## Finding a crystal with the wanted density of states near the Fermi level among crystals of space group R3m that contain tellurium

The question was which of 11 crystals of space group R3m that contain tellurium had a density of states near the Fermi level of 0.30 states/eV per atom, within 0.02 states/eV per atom. I calculated the density of states near the Fermi level for one candidate at a time with rev-vdW-DF2 in Quantum ESPRESSO. The mean nearest-neighbour distance of each candidate was already known from earlier calculations:

\begin{tabular}{lr}
\hline
candidate & mean nearest-neighbour distance (Å) \\
\hline
ScGeSbTe4 & 2.93 \\
ScGaGe2Te5 & 2.83 \\
GaSbTe2Se & 2.87 \\
PdPtTe2 & 2.64 \\
Sc2Ge2Te5 & 2.84 \\
GaGe2BiTe5 & 2.91 \\
ZrBeTeC & 2.10 \\
GaInGe2Te5 & 2.86 \\
CdSnPbTe4 & 3.06 \\
TiBeTeC & 2.04 \\
BeGeTeC & 2.03 \\
\hline
\end{tabular}

In earlier results for crystals of space group R3m that contain tellurium, the density of states near the Fermi level was mostly lower when the mean nearest-neighbour distance was larger, which I used to pick the next candidate.

First I calculated GaSbTe2Se. Its density of states near the Fermi level was 0.19 states/eV per atom. The result fell short, so the next pick was PdPtTe2, which has a smaller mean nearest-neighbour distance (2.64 Å). That gave 0.52 states/eV per atom. The last two points, on a straight line, pointed to a mean nearest-neighbour distance of about 2.79 Å. Among the remaining crystals, ScGaGe2Te5 with 2.83 Å was closest. It gave 0.42 states/eV per atom. The result was above the target, so the next candidate needed a larger mean nearest-neighbour distance. I chose GaInGe2Te5 (2.86 Å), which gave 0.30 states/eV per atom. The result was within the tolerance, so the search among the crystals ended here after four runs.